# Finding the pressure that gives InPbS (R-3m) its wanted volume per atom

This search asks at which pressure InPbS (R-3m) reaches a volume per atom of 28.280 Å³, within 0.100 Å³. VASP with rev-vdW-DF2 supplies the values. Only the settings 0, 1, 2 and 3 GPa are available for a run, and the search stays within them.

We start at 0 GPa and obtain 29.164 Å³. The current result is too high. Since pressure lowers the volume per atom, the next run moves to 2 GPa, which gives 27.541 Å³. A linear estimate gives about 1.1 GPa. Since 1 GPa is the nearest available setting, we run it and get 28.280 Å³. This meets the target of 28.280 Å³ within the tolerance, after three runs in total.